We have 8 sheets that contain sodium. We want one with an ionisation energy of 6.134 eV, give or take 0.030 eV. Each candidate is calculated in turn, using PBEsol in GPAW. The table below lists the band gap for each candidate. These values come from earlier calculations.

```
candidate,band gap (eV)
Na2ReBr6,1.1
Na2ReI6,0.9
Na2ReI3Br3,0.9
NaSbBr4,2.0
NaAgBi2Cl8,1.6
Na2ReI4Br2,0.9
NaNbCl6,2.3
Na2ReIBr5,1.0
```

We can use a trend seen in sheets that contain sodium. Those with a larger band gap mostly have a higher ionisation energy.

1. We begin with NaAgBi2Cl8. Its calculated ionisation energy is 6.250 eV.
2. Too high, so the next pick has a smaller band gap. That is Na2ReBr6, at 1.1 eV, and it comes out at 6.210 eV.
3. Since the value exceeds the target, the next candidate should have a smaller band gap. This is Na2ReIBr5, at 1.0 eV, which yields 6.128 eV.

So this is the crystal that matches the target of 6.134 eV. The search ends.